### A target surface energy sought within films with (11-20) faces

From a set of 10 films with (11-20) faces, a crystal with a surface energy of 1.61 J/m² (tolerance 0.10 J/m²) is sought. The calculations are carried out with PET-OMat-S in UPET, for one candidate at a time.

The following table lists the mean nearest-neighbour distance of the candidates, taken from previous calculations.

```json
[
  {"candidate": "Zr2CN(11-20)", "crystal structure": "R-3m", "film": "8.2 Å", "mean nearest-neighbour distance (Å)": 2.2044},
  {"candidate": "ZrHfC2(11-20)", "crystal structure": "R-3m", "film": "8.3 Å", "mean nearest-neighbour distance (Å)": 2.2359},
  {"candidate": "AlCo(11-20)", "crystal structure": "R-3m", "film": "8.0 Å", "mean nearest-neighbour distance (Å)": 2.4407},
  {"candidate": "Ni2Pd(11-20)", "crystal structure": "P-3m1", "film": "5.2 Å", "mean nearest-neighbour distance (Å)": 2.4385},
  {"candidate": "LuF3(11-20)", "crystal structure": "P-3m1", "film": "3.9 Å", "mean nearest-neighbour distance (Å)": 2.1299},
  {"candidate": "AlNi(11-20)", "crystal structure": "R-3m", "film": "4.1 Å", "mean nearest-neighbour distance (Å)": 2.4621},
  {"candidate": "GaAs(11-20)", "crystal structure": "NiAs type", "film": "3.8 Å", "mean nearest-neighbour distance (Å)": 2.6174},
  {"candidate": "Co2Rh(11-20)", "crystal structure": "CdI2 type", "film": "6.5 Å", "mean nearest-neighbour distance (Å)": 2.4298},
  {"candidate": "Al4CdPt(11-20)", "crystal structure": "R-3m", "film": "4.3 Å", "mean nearest-neighbour distance (Å)": 2.5531},
  {"candidate": "CrN(11-20)", "crystal structure": "P6_3/mmc", "film": "4.0 Å", "mean nearest-neighbour distance (Å)": 1.9015}
]
```

For films with (11-20) faces, previous results show a tendency for the surface energy to be lower where the mean nearest-neighbour distance is larger. This is used to guide the search. The first candidate is Zr2CN(11-20), whose surface energy comes out as 2.73 J/m². With the value too high, AlCo(11-20) is chosen next for its larger mean nearest-neighbour distance of 2.4407 Å. The calculation returns 1.86 J/m². From the last two results, a linear estimate suggests a mean nearest-neighbour distance of about 2.5086 Å. The nearest candidate still available is Al4CdPt(11-20), with a mean nearest-neighbour distance of 2.5531 Å. It returns 0.93 J/m². The straight line defined by the last two results meets the target at a mean nearest-neighbour distance of approximately 2.4709 Å. The next calculation is therefore for AlNi(11-20), whose mean nearest-neighbour distance of 2.4621 Å is the closest available, and it gives 1.67 J/m². With this result inside the tolerance, the crystal sought has been found after four runs.